We looked for the biaxial strain in the (001) plane that brings the strain normal to the plane of Hf2TiSe3S3 (Cm) to -0.77 %, with a tolerance of 0.08 %, using PET-MAD-S 1.6+D3(BJ) in UPET. The runs were limited to -1.5, -0.75, +0.75 and +1.5 %, so no other settings were available to us.

The first run, at -0.75 %, gives 0.43 %.

So far the value is too high. We know that a crystal that is stretched in a plane usually gets thinner across it, so the next step was +1.5 %, which gave -0.76 %.

This is close enough to -0.77 %, and we are done after two runs.